Aim: find which of 8 crystals of space group P4/nmm has a formation energy of -2.10 eV/atom, within 0.03 eV/atom. The formation energy is calculated with GAM in VASP, one candidate at a time. Table: mean nearest-neighbour distance for each candidate, from earlier calculations.

```
candidate    mean nearest-neighbour distance (Å)
SrHF                                       2.550
Na2InH4ClO4                                1.418
Na2InH4IO4                                 1.460
WO3                                        1.809
MgHF                                       2.128
CaHF                                       2.384
Na2InH4O4F                                 1.365
Na2InH4BrO4                                1.436
```

For crystals of space group P4/nmm, earlier results link mean nearest-neighbour distance and formation energy. A larger mean nearest-neighbour distance mostly comes with a lower formation energy. The choice below follows this. Start with Na2InH4O4F. The run gives -1.39 eV/atom. The result is too high. Next is a crystal with a larger mean nearest-neighbour distance: MgHF, with 2.128 Å. It gives -1.54 eV/atom. Too high. So the next candidate has a larger mean nearest-neighbour distance. This is SrHF, at 2.550 Å. Result: -2.12 eV/atom. The result is within the tolerance. This crystal is the answer. The search took three runs.